## Picking a crystal by its formation energy from crystals that contain scandium

Among 10 crystals that contain scandium, we want one whose formation energy comes to −0.53 eV/atom, within 0.07 eV/atom. The calculations use r2SCAN in the unnamed code, one candidate at a time.

Here is the mean atomic mass of each candidate, which is already known:

| candidate | structure | mean atomic mass (u) |
|---|---|---|
| YScAlN3 | Cc | 34 |
| Sc2AsO | R-3m | 45 |
| ScIn2BN4 | P3m1 | 43 |
| Sc5As4Se | I4/m | 60 |
| ScGeBiTe4 | Cccm | 120 |
| Sc3AlInN5 | R3m | 35 |
| ScAlO3 | R32 | 24 |
| Sc3Al2N5 | I4/mmm | 26 |
| YSc2In3N6 | I4mm | 51 |
| Sc4GaPt3 | R-3m | 104 |

Earlier results tell us something useful about crystals that contain scandium: when the mean atomic mass is higher, the formation energy is mostly higher as well. This guides which candidate we pick. We begin with Sc5As4Se, and the result is −1.71 eV/atom. Too low. So we look for a higher mean atomic mass and choose Sc4GaPt3, at 104 u. Its result is −1.17 eV/atom. To bring the value up, we go to a crystal with a higher mean atomic mass: ScGeBiTe4, at 120 u. This gives −0.49 eV/atom. We have found our crystal, so the search is finished.